The question here is the strain along [100] under uniaxial stress at which the transverse strain of Ti3TaSi4 (Pmmm) comes to -1.22 %, within 0.10 %. It is answered by calculations with PET-OMat-S in UPET. Calculations can be done at -3, -1.5, +1.5 and +3 % and at no other setting.

The first value, obtained at +1.5 %, is -0.58 %. It is known that a crystal that is stretched in one direction usually shrinks across it. With the current value too high, the search continues at +3 %, which yields -1.16 %. The result lies close enough to -1.22 %, so the search stops after two runs.